The task is to find, among 11 films that contain arsenic, a crystal with an electron affinity of 4.14 eV, within 0.04 eV. The electron affinity is computed for one candidate after another, using PBE+D3 in CP2K 2026.2. Before these calculations, all structures had been relaxed with PBE. We already know the band gap for every candidate from earlier calculations. They are collected in the following table.

| candidate | crystal structure | film | band gap (eV) |
|---|---|---|---|
| Al5As4P(11-20) | R3m | 8.0 Å | 1.23 |
| AlGa3Bi2As2(010) | Cm | 10.8 Å | 0.44 |
| Al2Ga2InAs5(010) | Cm | 8.2 Å | 1.17 |
| Al2Ga3As3P2(11-20) | R3m | 6.0 Å | 0.41 |
| GaAlAs2(11-20) | R3m | 8.1 Å | 1.14 |
| CaCd2As2(11-20) | P-3m1 | 6.7 Å | 0.20 |
| Ga4SbAsP2(11-20) | R3m | 6.1 Å | 0.31 |
| CaZn2As2(11-20) | P-3m1 | 8.4 Å | 0.90 |
| Ga2AsP(11-20) | R3m | 6.0 Å | 0.42 |
| Al5Ga5In5As9P6(010) | – | 10 Å, P at the surface | 0.82 |
| LiGaAsI(11-20) | R3m | 6.2 Å | 0.90 |

Earlier results for films that contain arsenic show a trend. Those with a larger band gap mostly have a smaller electron affinity. We use this to guide the choice. The search begins with Ga2AsP(11-20), which gives 4.83 eV. That value is too high. A larger band gap should help, so we try LiGaAsI(11-20) (0.90 eV). The result is 4.12 eV. This is within the tolerance. So this crystal is the one we were looking for.